Question: what share of O replaced by P gives La2O3 (P-3m1) a maximum gap near the Fermi level of 1.43 eV, within 0.20 eV? Runs at several settings with HSE06+D4 in the unnamed plane-wave code answer it. Structural relaxation was done first, with PBE, and the calculations here were run on the resulting structures. The available settings are 0, 5.56, 11.11 and 16.67 %. Runs at other values are not possible.

Starting at 0 %, the value comes out as 5.35 eV. First run: extreme setting, value too high. Only the settings on one side remain, so 11.11 % comes next. Result: 2.81 eV. A straight line through the last two runs reaches the target at about 17.1 %. The nearest available setting is 16.67 %, which gives 1.47 eV. Since this lies within the tolerance, the setting is accepted and the search ends.